## Which of the crystals with the rock-salt structure has the wanted lattice parameter a

We look among 11 crystals with the rock-salt structure for one with a lattice parameter a of 6.5262 Å, within 0.0700 Å. The lattice parameter a is calculated with PW91 in VASP 6.6.1, one candidate after another.

The table below gives the mean atomic mass of each candidate, which is known beforehand.

```
candidate,mean atomic mass (u)
BaS,84.7
NbP,61.9
PbTe,167.4
InAs,94.9
PbSe,143.1
InBi,161.9
InN,64.4
ZrN,52.6
SiC,20.0
InP,72.9
InSb,118.3
```

Among crystals with the rock-salt structure, a higher mean atomic mass mostly goes with a larger lattice parameter a, as earlier results show. This tells us which candidates to try first.

1. For PbSe, the first candidate, the calculation yields 6.2070 Å.
2. To raise the value, the next candidate is InBi, with a higher mean atomic mass, namely 161.9 u. Its result is 6.3314 Å.
3. Since the value is too low, we choose PbTe, which has a higher mean atomic mass of 167.4 u. The calculation yields 6.5628 Å.

Since the result falls within the tolerance, the search ends with this crystal.